Here is the search for a volume per atom of 12.3 Å³, within 0.3 Å³, among 12 crystals that contain lanthanum. The volume per atom was calculated for one candidate at a time, with SevenNet-0 in SevenNet 0.13.0. The mean atomic mass of every candidate is already known and is listed below.

<table>
<tr><th>candidate</th><th>mean atomic mass (u)</th></tr>
<tr><td>LaCrGe3 (P6_3/mmc)</td><td>81.76</td></tr>
<tr><td>La2ZnNiS6 (R-3)</td><td>59.43</td></tr>
<tr><td>LaTaO4 (C2/m)</td><td>63.98</td></tr>
<tr><td>La2Sc4GaInN8 (Cmmm)</td><td>47.14</td></tr>
<tr><td>SrLa2Sn3O9 (P-3m1)</td><td>57.70</td></tr>
<tr><td>La2SnPbO2 (P4mm)</td><td>105.95</td></tr>
<tr><td>NaLaHfSnO6 (I-4)</td><td>55.51</td></tr>
<tr><td>LaInO3 (R-3c)</td><td>60.35</td></tr>
<tr><td>LaScO3 (R3c)</td><td>46.37</td></tr>
<tr><td>Ba2LaNbO6 (C2/m)</td><td>60.25</td></tr>
<tr><td>La2Ni5Cu5 (Amm2)</td><td>74.08</td></tr>
<tr><td>LaCuC2O6 (R-3)</td><td>32.25</td></tr>
</table>

Within crystals that contain lanthanum, earlier results point to a larger volume per atom for those with a higher mean atomic mass in most cases, so I used that as a guide.

I started with LaInO3, which came out at 14.5 Å³.

Being above the target, this pointed towards a lower mean atomic mass, so I took LaScO3 next, with a mean atomic mass of 46.37 u, and got 13.8 Å³.

With the result too high, I turned to LaCuC2O6, which has a lower mean atomic mass (32.25 u), and obtained 12.1 Å³.

This crystal fits the target, so no further candidates needed checking.